**Which isotropic strain gives Ru (hcp) the wanted pressure**

PBE calculations in the unnamed code are used to find the isotropic strain that gives Ru (hcp) a pressure of 34 GPa. A result within 3 GPa counts as a match. Calculations can be run at -3, -2.5, -2, -1.5, -1, -0.5, +0.5, +1, +1.5, +2, +2.5 and +3 % and at no other settings.

The search starts at +2.5 %. The result there is −19 GPa.

The value so far is too low. It is known that compressing the lattice raises the pressure. The next setting is therefore +2 %. It gives −16 GPa.

The last change moved the value the right way. Going further, to +1 %, gives −9 GPa.

Not far enough yet. The next setting is +0.5 %, further in the same direction. It gives −4 GPa.

A linear estimate from the last two runs puts the target near −3.30 %. The run is made at −3 %, the closest available setting. The result is 36 GPa.

This lies close enough to the target of 34 GPa. The search stops after five runs.

The following table collects the runs discussed above, from first to last.

| strain (%) | pressure (GPa) |
|---|---|
| 2.5 | −19 |
| 2 | −16 |
| 1 | −9 |
| 0.5 | −4 |
| −3 | 36 |